Biaxial strain in the (001) plane needed for a target volume per atom in FeNi2MoP2 (Amm2)

FeNi2MoP2 (Amm2): vary biaxial strain in the (001) plane until the volume per atom is 11.57 Å³ (tolerance 0.02 Å³). Calculated with SevenNet-0 using SevenNet. Runs are available only at -2, -1, 0, +1 and +2 %.

The first calculation, at 0 %, gives 11.77 Å³. Because stretching a crystal usually gives it more volume, a value that is too high calls for a step toward −2 %. Run at −2 %: 11.58 Å³. The result is close enough to 11.57 Å³. Search ends.